Among 8 crystals that contain sodium, which reaches a band gap of 2.2 eV to within 0.2 eV? Elk 10.4.9 calculations with PBEsol, one candidate at a time, will tell.

Already available for every candidate is its mean atomic mass:

```
candidate	structure	mean atomic mass (u)
NaLaTe2	R-3m	104
Na3LiCl4	Pm-3m	27
NaBr	CsCl type	51
Na6BiAs	P-6m2	53
NaHgH3	cubic perovskite	45
KNa2Bi	Heusler	74
Na4LiF5	R-3m	19
NaRhO2	R-3m	39
```

The mean atomic mass serves as a guide here, since earlier results for crystals that contain sodium show that a higher mean atomic mass mostly comes with a smaller band gap. The calculation for NaHgH3, the first candidate, yields 0.0 eV. The value falls short of the target, so the next candidate has a lower mean atomic mass. Na4LiF5, at 19 u, gives 6.4 eV. The linear estimate is a mean atomic mass of about 36 u. Of the remaining candidates, NaRhO2 comes closest with 39 u, and it gives 1.2 eV. A straight line through the last two results gives a target mean atomic mass of about 35 u. Na3LiCl4, at 27 u, is the closest one left and yields 5.2 eV. Outcome after four runs: no hit. The expected range for the mean atomic mass is 27 u to 39 u, and no candidate left untried lies in it. The value for NaRhO2 came closest, at 1.2 eV.